A volume per atom of 14.74 Å³, within 0.05 Å³, was sought for WMoO6 (Pmma) by varying the biaxial strain in the (100) plane. All runs were performed with PBE in VASP. No settings other than -2, -1, 0, +1 and +2 % can be used in the calculations.

The first run, at -1 %, gave 14.18 Å³. The result up to this point was too low. This, together with the fact that stretching a crystal usually gives it more volume, led to 0 % being calculated next, and 14.45 Å³ was obtained.

A straight line through the last two runs reaches the target at about +1.1 %. The nearest available setting, +1 %, gave 14.72 Å³. The target of 14.74 Å³ was thus met within the tolerance, and no further runs were made.